We search for the strain along [110] under uniaxial stress that brings the volume per atom of AlNi (CsCl type) to 11.668 Å³, allowing 0.010 Å³, using PBEsol in the unnamed code. Calculations can be done at -2, -1, 0, +1 and +2 % only, which sets the resolution of the answer.

The search begins at 0 %, which gives 11.717 Å³. The value so far is too high. Since stretching a crystal usually gives it more volume, the next run moves to -1 %. It gives 11.663 Å³. The result is close enough to 11.668 Å³, and no further runs are needed.